Using PBE in CP2K 2026.2, we calculated the mean nearest-neighbour distance for one candidate at a time in order to find which of 13 crystals that contain titanium reaches 2.58 Å within 0.03 Å.

For each candidate the mean atomic mass is already available, and the values are listed below.

| candidate | mean atomic mass (u) |
|---|---|
| TiTaSi2 (Pmm2) | 71.25 |
| TiAl3 (Cmmm) | 32.20 |
| KScTi2O6 (I-42m) | 27.58 |
| CaTiMoO6 (P312) | 31.10 |
| HfTiCO (P4/mmm) | 63.59 |
| Ti2SiGe (P4/mmm) | 49.11 |
| TiPd2PtGe2 (P2/m) | 100.17 |
| HfTi2Nb2N5 (R3m) | 53.01 |
| TiO2 (P4_2/mnm) | 26.62 |
| TiWMoSnS8 (P-1) | 58.57 |
| TiMoN2 (P-3m1) | 42.96 |
| Ti6Sn2B (P-62m) | 59.49 |
| TiSnO4 (F-43m) | 38.43 |

Among crystals that contain titanium, earlier results show that a higher mean atomic mass generally goes with a larger mean nearest-neighbour distance. This trend guided the choice of candidates.

The initial candidate was TiSnO4, whose mean nearest-neighbour distance came out at 1.83 Å.

The result lies below the target. The next candidate, TiPd2PtGe2, has a higher mean atomic mass (100.17 u) and gave 2.65 Å.

Since the value was too high, TiTaSi2 was calculated next, its mean atomic mass of 71.25 u being lower. The result was 2.60 Å.

This crystal thus satisfies the target of 2.58 Å and concludes the search.